## Screening crystals of four elements by volume per atom

We search 13 crystals of four elements for a volume per atom of 17.907 Å³, within 0.500 Å³. Each candidate is calculated in turn with PBE in CP2K 2026.2.

Known values of the mean atomic mass for all candidates:

```json
[
  {"candidate": "Co2Pt2Si3Ge (Pm)", "mean atomic mass (u)": 83.11},
  {"candidate": "MgZn2Cd2O5 (C2/m)", "mean atomic mass (u)": 45.99},
  {"candidate": "Sr2NbBiO6 (Pmm2)", "mean atomic mass (u)": 57.31},
  {"candidate": "NaHfCuN2 (P-4m2)", "mean atomic mass (u)": 58.61},
  {"candidate": "GaIn2BiO6 (R3)", "mean atomic mass (u)": 60.43},
  {"candidate": "TaNbSb2O10 (P1)", "mean atomic mass (u)": 48.38},
  {"candidate": "Zn2Ni2AsP (P4mm)", "mean atomic mass (u)": 59.01},
  {"candidate": "AgMo2BiO8 (I-4)", "mean atomic mass (u)": 53.06},
  {"candidate": "NaLiPdH4 (I-4m2)", "mean atomic mass (u)": 20.05},
  {"candidate": "YSc2GaN4 (P2/m)", "mean atomic mass (u)": 38.07},
  {"candidate": "CdHgTeS (P3m1)", "mean atomic mass (u)": 118.16},
  {"candidate": "MgGa2Se2S2 (C2)", "mean atomic mass (u)": 55.12},
  {"candidate": "Zn4TeSeS2 (Pm)", "mean atomic mass (u)": 66.53}
]
```

For crystals of four elements, a higher mean atomic mass mostly goes with a larger volume per atom. The choice of candidate follows this.

1. The first candidate is Zn4TeSeS2. Its volume per atom comes out at 23.370 Å³.
2. The value is above the target, so we pick a lower mean atomic mass. TaNbSb2O10 has 48.38 u and gives 12.412 Å³.
3. A linear estimate from the last two results gives a mean atomic mass of about 57.48 u. The closest remaining candidate is Sr2NbBiO6 (57.31 u), which gives 17.757 Å³.

That is within the tolerance, so this crystal is the one sought. The search took three runs.